**AlFeCo2 (Heusler) and the strain along [001] under uniaxial stress needed for a target mean nearest-neighbour distance**

We look for the strain along [001] under uniaxial stress that brings the mean nearest-neighbour distance of AlFeCo2 (Heusler) to 2.454 Å, within 0.001 Å, using HSE06 calculations in the unnamed plane-wave code. Each candidate setting must come from this list: -3.6, -2.4, -1.2 and 0 %.

Starting at 0 %, we get 2.463 Å.

So far the result is too high, and physics points the way: stretching a crystal usually moves its atoms apart. The search therefore tries -2.4 % and obtains 2.454 Å.

This result lies close enough to the target of 2.454 Å, and the search ends after two runs.